Adjusting the maximum zone-centre phonon frequency without LO shift of Rb2BrCl (P4/mmm) by varying the biaxial strain in the (001) plane

A search was made for the biaxial strain in the (001) plane at which the maximum zone-centre phonon frequency without LO shift of Rb2BrCl (P4/mmm) equals 121.3 cm⁻¹ to within 0.6 cm⁻¹, using PBE as implemented in Quantum ESPRESSO 7.5. Only the settings -1.5, 0, +1.5 and +3 % can be examined, as the runs are restricted to these values.

Starting at 0 %, the calculation gives 119.5 cm⁻¹. The value is too low, but the direction of the required change is not yet known. A calculation at +1.5 % gives 116.6 cm⁻¹. The straight line connecting the two latest results crosses the target at about -0.9 %, and the nearest available choice, -1.5 %, gives 122.7 cm⁻¹. The search ended without a suitable setting. The target of 121.3 cm⁻¹ lies between the results for the neighbouring settings -1.5 % and 0 %, but neither comes within the tolerance. The closer of the two is -1.5 %, with 122.7 cm⁻¹, and a straight line between the two results reaches the target at about -0.8 %.